## Finding the biaxial strain in the (001) plane that gives KMgF3 (cubic perovskite) the wanted band gap

For KMgF3 (cubic perovskite), I look for the biaxial strain in the (001) plane that brings the band gap to 9.344 eV, with a tolerance of 0.020 eV. Each run is an HSE06@PBE calculation in GPAW 26.7.0. Before these calculations, I relaxed the crystal structures with PBEsol. I can only run the calculation at the following settings: 0, +1, +2 and +3 %.

The first run, at 0 %, gives 9.529 eV. At the extreme setting I started from, the result was too high. With just one direction left open, +1 % is next, and it gives 9.409 eV. Fitting a straight line through the two latest runs, I estimate +1.5 %. At +2 %, the closest setting available, the value is 9.303 eV. Neither +1 % nor +2 % gives a result within the tolerance, although the target of 9.344 eV lies between them and no setting is available in between. The closest is +2 % with 9.303 eV. Interpolating linearly, I estimate that the target is reached at about +1.6 %.